### Finding the biaxial strain in the (0001) plane that gives BiTe (P-3m1) the wanted density

The question addressed here is at which biaxial strain in the (0001) plane the density of BiTe (P-3m1) reaches 8.25 g/cm³, within 0.01 g/cm³, and calculations with CP2K at the LDA level are used to answer it. Because runs can be performed only at -1.2, 0, +1.2 and +2.4 %, the discussion that follows is confined to these settings.

The first run, at 0 %, gives 8.43 g/cm³. The result so far was too high, and since stretching a crystal usually lowers its density, the next run used +2.4 %, which gave 8.25 g/cm³. Since this meets the target of 8.25 g/cm³ within the tolerance, the search ended here, having required two runs in all.